On the biaxial strain in the (0001) plane required for a given volume per atom of Y3TiO6 (P-62m)

To find the biaxial strain in the (0001) plane at which Y3TiO6 (P-62m) has a volume per atom of 17.398 Å³ (within 0.040 Å³), I ran a series of r2SCAN calculations in VASP 6.6.1. Please keep in mind that only -1, 0, +1 and +2 % can be computed. Intermediate settings are not accessible.

At 0 %, the calculation gives 17.111 Å³.

Because stretching a crystal usually gives it more volume, and the current value is too low, the appropriate next step is +2 %. The run there gives 17.529 Å³.

Linearly, the target would be reached at about +1.4 %. The nearest setting available is +1 %, and it yields 17.324 Å³.

The target of 17.398 Å³ falls between the results obtained at the neighbouring settings +1 % and +2 %. Neither is within the tolerance, so no setting is found. The closest result is the one for +1 %, namely 17.324 Å³. A linear estimate between the two points gives about +1.4 %.

The full set of runs, in the order in which they were carried out, is given below.

```
strain (%)  volume per atom (Å³)
0                         17.111
2                         17.529
1                         17.324
```